Which of 9 sheets that contain germanium has a band gap of 1.01 eV, within 0.05 eV? We calculate the band gap with PBE in VASP 6.6.1, one candidate at a time.

The mean nearest-neighbour distance of each candidate is known from earlier calculations and appears below.

\begin{tabular}{lr}
\hline
candidate & mean nearest-neighbour distance (Å) \\
\hline
GeO2 & 1.792 \\
Ge3SnSe4S4 & 2.519 \\
GeBiSbTeSe3 & 2.872 \\
Al2GePbI2 & 2.865 \\
GeBiSbS4 & 2.554 \\
Ga2GePbI2 & 2.904 \\
GeSnSb4Se8 & 2.796 \\
In2GePbI2 & 3.040 \\
Zn3GeTeSe2S & 2.408 \\
\hline
\end{tabular}

Among sheets that contain germanium, earlier results show that a larger mean nearest-neighbour distance mostly goes with a smaller band gap. This guides the choice.

The candidate Zn3GeTeSe2S goes first and gives 1.33 eV. The result exceeds the target. We move to a larger mean nearest-neighbour distance and pick GeBiSbS4 (2.554 Å), which gives 1.01 eV. This crystal meets the target of 1.01 eV. The search ends after two runs.